Determination of the thickness of a film with (10-10) faces at which InP (wurtzite) attains a specified electron affinity

Which thickness of a film with (10-10) faces gives InP (wurtzite) an electron affinity of 3.60 eV, to a tolerance of 0.04 eV? Runs with PBE+D3 in CP2K 2026.2 settle the question. Only the settings 3.6, 7.2, 10.8 and 14.4 Å may be used for the runs.

A first run at 14.4 Å gives 4.29 eV. At the extreme setting used first, the value was too high. This leaves only the settings on one side to be tried. The run at 7.2 Å gives 4.03 eV. Further along in the same direction, at 3.6 Å, the result is 3.59 eV. That result lies within the tolerance, and the search is complete.